The search covers 10 crystals of space group R-3m that contain nitrogen. The goal is a minimum direct gap within 0.1 eV of 0.9 eV, computed with LDA in GPAW 26.7.0 for one candidate after another. The calculations start from structures that had already been relaxed with PBEsol. The mean atomic mass of each candidate is already known:

```
candidate  mean atomic mass (u)
GaInN2                       53
ZrSi5N8                      25
CdCN2                        38
ZnGeN2                       42
Si5SnN8                      27
MgGeN2                       31
GaN                          42
Si5GeN8                      23
Mg2NCl                       25
HfSi5N8                      31
```

Earlier calculations on crystals of space group R-3m that contain nitrogen show mean atomic masses and minimum direct gaps mostly moving in opposite directions: a higher mean atomic mass tends to come with a smaller minimum direct gap. The search relies on this.

For ZrSi5N8, the first candidate, the calculated minimum direct gap is 1.5 eV.

This is too high, so the next candidate has a higher mean atomic mass: MgGeN2, at 31 u. It gives 2.7 eV.

MgGeN2 goes against the rule of thumb, since its result lies further from the target. The mean atomic mass alone does not decide the outcome. Since the value exceeds the target, we pick GaInN2, with a higher mean atomic mass of 53 u. Its result is 0.5 eV.

To raise the value, the next choice has a lower mean atomic mass: ZnGeN2, with 42 u, giving 1.0 eV.

This crystal is the one that was looked for, so the search ends after four runs.